The task is to find the pressure at which the density of states near the Fermi level of NaZn2 (P6/mmm) reaches 0.343 states/eV per atom, to within 0.005 states/eV per atom. Calculations with PBEsol in VASP are used to answer it. Only the settings 0, 4, 8 and 16 GPa are available for calculation.

Starting at 4 GPa, the value obtained is 0.288 states/eV per atom. The result falls short of the target, but one run cannot show the trend. A second run at 0 GPa gives 0.342 states/eV per atom. The result is within tolerance of the target of 0.343 states/eV per atom, and the search closes here.